## Finding the biaxial strain in the (010) plane that gives CoNi2Cu (P2/m) a wanted volume per atom

For CoNi2Cu (P2/m), we search for the biaxial strain in the (010) plane that yields a volume per atom of 10.848 Å³, allowing a deviation of 0.020 Å³. Each trial is a calculation with EAM in LAMMPS 22 Jul 2025. A run is possible at each of -3.6, -2.4, -1.2 and 0 %, and these are the only settings we can use.

At 0 %, the initial run gives a value of 11.168 Å³. The result up to this point is too high. It is known that stretching a crystal usually gives it more volume, so the setting has to be shifted accordingly, and with -2.4 % the calculation gives 10.853 Å³. Since this is within the tolerance, no further runs are needed, and the search ends after two runs.